The aim here is to find the number of layers at which the band gap of MgCl2 (CdI2 type) reaches 5.880 eV, within 0.040 eV. The calculations use LDA in CP2K. The settings available for the runs were 1, 2, 3 and 4 layers, and no others.

We start at 4 layers, which gives 5.004 eV.

With the first run at an extreme setting and its value too low, every remaining setting lies on one side of it. Of these, we take 3 layers next, and it gives 5.164 eV.

Still short of the target after a step in the right direction, we move on to 1 layer and get 5.896 eV.

Since the result now agrees with the target within the tolerance, no further runs are needed.